This search concerns TaCu3S4 (P-43m). We want the biaxial strain in the (001) plane at which its mean nearest-neighbour distance is 2.320 Å, within 0.001 Å. All runs use PBEsol in VASP. Pick the setting from this list: -1.6, -0.8, 0, +0.8 and +1.6 %. Other values cannot be run.

We start at 0 %. The result is 2.317 Å.

With +0.8 % we get 2.320 Å. We chose this setting because the last value was too low and stretching a crystal usually moves its atoms apart. This is close enough to 2.320 Å. We stop after two runs.